Calculations with PET-MAD-S 1.6+D3(BJ) in UPET 0.3.1 are used to find the share of Mg replaced by Zn for which Mg2SiGeN4 (Pc) attains a lattice parameter a of 5.0701 Å, to within 0.0010 Å. The settings considered here are restricted to 0, 25, 50, 75 and 100 %.

Starting at 100 %, the calculation gives 5.0904 Å. Since the result at the outermost setting already exceeded the target, only settings on one side were left. The calculation was then repeated with 50 %, which gave 5.0813 Å.

The change was in the correct direction but insufficient. A run further on, at 25 %, yields 5.0708 Å. The target is thus reached within the tolerance, and the search was completed after three runs.